**Finding the biaxial strain in the (0001) plane that gives Sb16Te3 (R-3m) a chosen volume per atom**

Using PBE+D3(BJ) in VASP, I searched for the biaxial strain in the (0001) plane at which Sb16Te3 (R-3m) has a volume per atom of 30.48 Å³, with a tolerance of 0.04 Å³. Because the available runs cover just 0, +1, +2 and +3 %, the question can only be answered to the resolution of these settings.

A first run was made at 0 %, and the result is 30.19 Å³. It is known that stretching a crystal usually gives it more volume. As the result up to this point was too low, this pointed towards +2 %, which gave 30.74 Å³.

A straight line through the last two runs reaches the target at about +1.1 %. The nearest available setting is +1 %, which gives 30.47 Å³. The result is within the tolerance of the target, so the search finished after three runs.

For reference, every run is summarised in the following table in the order it was performed.

```
strain (%)  volume per atom (Å³)
0                          30.19
2                          30.74
1                          30.47
```